# Target formation energy among crystals of space group Cm

Which of 11 crystals of space group Cm has a formation energy of -3.0748 eV/atom, within 0.1000 eV/atom? The formation energy is calculated with SCAN in VASP, one candidate at a time.

For every candidate, the mean atomic mass is known in advance, as listed here.

| candidate | mean atomic mass (u) |
|---|---|
| Ge6Te5Se | 96.06 |
| Si3Ge2Sn3 | 73.21 |
| Si4GeSn3 | 67.64 |
| Si2Ge3Sn3 | 78.77 |
| ZnCdSn2O6 | 51.12 |
| ScIn3O6 | 48.54 |
| YAl3In4N8 | 46.32 |
| WMoSi2Ge2 | 80.20 |
| ScAl3O6 | 22.19 |
| AlInO3 | 37.96 |
| ScAl2InO6 | 30.97 |

As a guide, earlier data on crystals of space group Cm show that the formation energy is mostly higher for those whose mean atomic mass is higher. The search starts with Si2Ge3Sn3, which gives 0.1724 eV/atom. Too high. Moving to a lower mean atomic mass, the next candidate is ScAl2InO6 (30.97 u), with a result of -3.0112 eV/atom. This matches the target within the tolerance, so this crystal is the one sought.